### Progress on finding a wanted electron affinity among films with (10-10) faces

We calculate the electron affinity of 8 films with (10-10) faces one by one with HSE06@PBE in GPAW 26.7.0 until one reaches 3.6 eV within 0.1 eV. A relaxation with r2SCAN provides the crystal structures for these calculations. The table shows the band gap of every candidate, taken from earlier calculations.

| candidate | crystal structure | film | band gap (eV) |
|---|---|---|---|
| SiC(10-10) | wurtzite | 10.7 Å, H-capped | 3.7 |
| KAlMo2O8(10-10) | P-3m1 | 4.9 Å | 2.0 |
| HfGeO4(10-10) | P6_3mc | 5.2 Å | 2.9 |
| MgTe(10-10) | wurtzite | 11.9 Å | 3.2 |
| KAgBr2(10-10) | P-3m1 | 3.7 Å | 3.6 |
| SiGe(10-10) | P6_3mc | 6.8 Å, H-capped | 1.7 |
| MgO(10-10) | wurtzite | 14.3 Å | 4.5 |
| AlN(10-10) | wurtzite | 13.5 Å | 4.0 |

The choice follows a trend from earlier results for films with (10-10) faces: where the band gap is larger, the electron affinity is mostly smaller.

Our first calculation, for KAlMo2O8(10-10), yields an electron affinity of 5.5 eV. The last value lies above the target, so the next candidate needs a larger band gap. We choose KAgBr2(10-10) (3.6 eV), which gives 2.7 eV. The linear estimate through the last two points is a band gap of 3.1 eV. The nearest candidate still open is MgTe(10-10), with 3.2 eV. The result is 3.0 eV. Too low. We therefore turn to HfGeO4(10-10), whose band gap is smaller at 2.9 eV, and obtain 4.1 eV. With four runs complete, we find no crystal that meets the goal of 3.6 eV. The data and the guiding rule call for a band gap from 2.9 eV to 3.2 eV, and no untried candidate lies in that window. The closest we get is 4.1 eV, for HfGeO4(10-10).